For 10 crystals that contain strontium, the formation energy is computed candidate by candidate with PBEsol in CP2K 2026.2 until one reaches -2.36 eV/atom within 0.10 eV/atom. Previously calculated mean nearest-neighbour distances for all candidates are as follows.

```
candidate,mean nearest-neighbour distance (Å)
SrNb2SnO6 (P4/mmm),2.19
Sr4TiSnO8 (C2/m),2.12
SrAlSi (P-6m2),2.77
SrSc2HfO6 (P4/mmm),2.12
SrCu2Si2 (I4/mmm),2.57
Sr2HfO4 (I4/mmm),2.15
K2SrC2O6 (R-3m),1.70
Sr2NbSbO6 (I4/m),2.14
SrSnO3 (I4/mcm),2.19
Ba2Sr2RuMoO8 (Amm2),2.17
```

For crystals that contain strontium, a higher formation energy is mostly found together with a larger mean nearest-neighbour distance, according to earlier results. Candidates are chosen accordingly.

For SrAlSi, the first candidate, the calculated formation energy is -0.40 eV/atom.

Since the result is too high, the next candidate has a smaller mean nearest-neighbour distance. SrNb2SnO6, with 2.19 Å, gives -2.46 eV/atom.

This crystal meets the criterion. The search ends after two runs.